### Finding the pressure at which Au (fcc) reaches a set density

Using PBE+D3(BJ) in GPAW 26.7.0, runs at several settings of pressure are made until the density of Au (fcc) lies within 0.1 g/cm³ of 19.1 g/cm³. At settings other than 0, 4, 8, 12 and 16 GPa, no runs are possible.

To begin, 0 GPa is tried, giving 18.7 g/cm³. Here the value is too low. It is known that pressure raises the density, so 8 GPa is chosen next. The run gives 19.5 g/cm³. A straight line through the last two runs reaches the target at about 4.0 GPa. The nearest available setting is 4 GPa, which gives 19.1 g/cm³. With 19.1 g/cm³ at 4 GPa, the target of 19.1 g/cm³ is met after three runs.